The task is to find, among 13 crystals that contain oxygen, a crystal whose electronic permittivity is 4.496 within 0.100. Calculations with PBEsol in VASP treat one candidate after another. The candidates and their minimum direct gaps, as found in earlier calculations, are these:

```
candidate  structure  minimum direct gap (eV)
Y2O3            R-3c                      4.6
NaAsCO           R3m                      3.0
Li2ZrWO6        P4/m                      2.1
CaZrMoO6        P312                      2.9
Al3InO6         C2/m                      3.3
BeO        rock salt                      8.6
BaSc2TiO6       Imm2                      3.0
Li5AgSO2      P4/mmm                      2.6
KLaTi2O6        Amm2                      2.0
ZnAlNO        Pmc2_1                      2.3
ScAl2GaO6       Imm2                      2.6
Li6PIO5        F-43m                      5.3
YGaO3            R32                      3.3
```

For crystals that contain oxygen, previous calculations show a trend: as the minimum direct gap rises, the electronic permittivity mostly falls. A larger minimum direct gap therefore suggests a lower electronic permittivity.

The calculation for Li5AgSO2, the first candidate, gives 4.170. To raise the result, we choose KLaTi2O6, whose minimum direct gap of 2.0 eV is smaller. The calculation gives 6.424. To lower the result, we choose ZnAlNO, whose minimum direct gap of 2.3 eV is larger. The calculation gives 4.552. The result for ZnAlNO, 4.552, meets the target of 4.496 after three runs.